Searching films with (0001) faces for a wanted ionisation energy

Among 9 films with (0001) faces, we look for one whose ionisation energy comes to 4.9 eV, with a tolerance of 0.1 eV. We compute the ionisation energy candidate by candidate, using HSE06@PBE in GPAW 26.7.0. We first relax all structures with PBEsol and then carry out the calculations on them.

The table below lists the band gap for each candidate, taken from earlier calculations.

```
candidate       crystal structure                              film  band gap (eV)
Ga2O3(0001)                  R-3c                            13.5 Å           4.53
Lu2O3(0001)                 P-3m1                            16.9 Å           5.84
SiGe(0001)               P6_3/mmc                  12.8 Å, H-capped           1.54
In2S3(0001)                  R-3c                            11.7 Å           1.69
Sn3N4(0001)                P6_3/m                             3.4 Å           2.24
Si3H(0001)                      –  10 Å, H-capped, H at the surface           1.49
Ga2Se3(0001)               P6_122                            16.0 Å           1.88
CaCd2Sb2(0001)                  –            8 Å, Cd at the surface           1.44
Si5Se2O8(0001)                  –            9 Å, Se at the surface           3.56
```

Among films with (0001) faces, a larger band gap mostly goes with a higher ionisation energy, according to earlier results. This guides which candidate I pick next.

The first candidate is In2S3(0001), and its ionisation energy is 7.4 eV. This is above the target, so we pick a crystal with a smaller band gap next: Si3H(0001), with a band gap of 1.49 eV. It gives 4.9 eV. The result falls within the tolerance, so this is the crystal the search is after.